# The lattice parameter a of Na2CO3 (P6_3/mmc) as a function of share of Na replaced by Ag, and where it meets the target

We want to find the share of Na replaced by Ag at which Na2CO3 (P6_3/mmc) has a lattice parameter a of 5.140 Å, within 0.004 Å. The runs are done with r2SCAN, using VASP 6.6.1. We should keep in mind that runs can only be made at the following settings: 0, 25, 50, 75 and 100 %.

The first run, at 25 %, gives 5.210 Å.

The value is above the target. With a single point the direction is not yet known, so a second run follows at 0 %. It gives 5.217 Å.

The last step went the wrong way, so we try 50 %, on the other side. This gives 5.200 Å.

The last step went the right way but not far enough, so we go on to 75 %. This gives 5.171 Å.

That moved toward the target without reaching it. The next run is further on, at 100 %, and gives 5.142 Å.

This is within the tolerance, and the search is complete after five runs.